Searching crystals of space group P2_1/m for a given effective electron mass

We search 13 crystals of space group P2_1/m for an effective electron mass of 0.52 mₑ, within 0.02 mₑ, calculating one candidate after another with r2SCAN in the unnamed code.

For each candidate, the band gap is already known from earlier calculations, as listed here.

```
candidate  band gap (eV)
GeSO3                3.8
Sr2ZnBiP             0.6
Lu2Si2O7             5.7
SrAgBiSe3            1.2
SiGe                 0.7
MgGeO2               2.8
MgSnO2               2.2
BeAlGaO4             4.2
Ga2AsP               0.7
SiSn2N4              1.5
Al2AsP               0.6
NaHO                 3.7
YGa2N3               1.6
```

For crystals of space group P2_1/m, earlier results point to a pattern: when the band gap is larger, the effective electron mass is mostly larger as well. We choose candidates with that in mind.

The first calculation, for YGa2N3, gives an effective electron mass of 0.26 mₑ. The result falls short, so we pick NaHO, whose band gap is larger at 3.7 eV. We get 0.51 mₑ. That matches the target 0.52 mₑ within the tolerance, so this is the crystal we wanted.